We look for the thickness of a film with (110) faces at which the density of states near the Fermi level of NiAg (CsCl type) equals 1.677 states/eV per atom, allowing a tolerance of 0.020 states/eV per atom. The answer comes from calculations with PBEsol in VASP 6.6.1. For this question, results exist at 4.2, 8.5, 12.7 and 17 Å only.

Run one is made at 8.5 Å. It gives 1.386 states/eV per atom. The value is below the target. One run alone does not show the direction, so we try 17 Å next and obtain 1.331 states/eV per atom. The last step went the wrong way, so the next run is on the other side, at 4.2 Å. It gives 1.665 states/eV per atom. This meets the target within the tolerance, and the search stops after three runs.

The following table gathers the runs from the text above, kept in the order in which they were done.

| thickness (Å) | DOS within 0.2 eV of the Fermi level (states/eV per atom) |
|---|---|
| 8.5 | 1.386 |
| 17 | 1.331 |
| 4.2 | 1.665 |